Matching a wanted minimum direct gap within a set of crystals that contain sulfur

We want to find, among 8 crystals that contain sulfur, a crystal whose minimum direct gap is 2.31 eV, allowing 0.06 eV. The minimum direct gap is calculated for one candidate after another with revPBE+D3(BJ) in GPAW 26.7.0. The table below lists the known mean atomic mass of each candidate.

```
candidate    structure  mean atomic mass (u)
Ga2SeS           P-6m2                    63
Al2SeS           P-6m2                    41
SnS2         CdI2 type                    61
ZnS        zinc blende                    49
Be4SeS3          P-43m                    26
Ga4SeS3           P3m1                    57
In2SeS           P-6m2                    85
MgS          rock salt                    28
```

In earlier results for crystals that contain sulfur, the mean atomic mass and the minimum direct gap mostly move in opposite directions: a higher mean atomic mass tends to come with a smaller minimum direct gap. This informs which candidate we take.

The search begins with Ga2SeS, whose minimum direct gap turns out to be 1.03 eV. That is too low, so we turn to a crystal with a lower mean atomic mass: Al2SeS, whose mean atomic mass is 41 u. It gives 2.34 eV. That matches the target of 2.31 eV, so this crystal is the one sought.